The target is an ionisation energy of 6.3 eV, within 0.1 eV, among 9 films that contain niobium. Each candidate is calculated separately with LDA in SIESTA. Relaxation of the structures was done separately, with PBE. Known values of band gap from earlier calculations:

| candidate | crystal structure | film | band gap (eV) |
|---|---|---|---|
| LiNbO3(11-20) | R3c | 7.8 Å | 2.924 |
| Li2TaNbO6(010) | Amm2 | 10.0 Å | 2.790 |
| TaNbO5(010) | P2_1/m | 5.8 Å | 2.132 |
| Li2NbBiO6(11-20) | R-3 | 7.9 Å | 0.770 |
| HfNbO4(010) | Pmmn | 7.2 Å | 0.161 |
| YNbO4(001) | P2/c | 10.6 Å | 3.398 |
| NbNO(001) | P2_1/c | 10.3 Å | 1.530 |
| Nb3N5(001) | Cmcm | 10.3 Å | 0.790 |
| LiNbS3(11-20) | R3c | 6.3 Å | 1.044 |

For films that contain niobium, earlier results link a larger band gap to a higher ionisation energy in most cases, which guides the choice of candidate. First comes HfNbO4(010), which gives 3.7 eV. That is too low, so a crystal with a larger band gap comes next: TaNbO5(010), with 2.132 eV. It gives 6.3 eV. This crystal is the one looked for, found after two runs.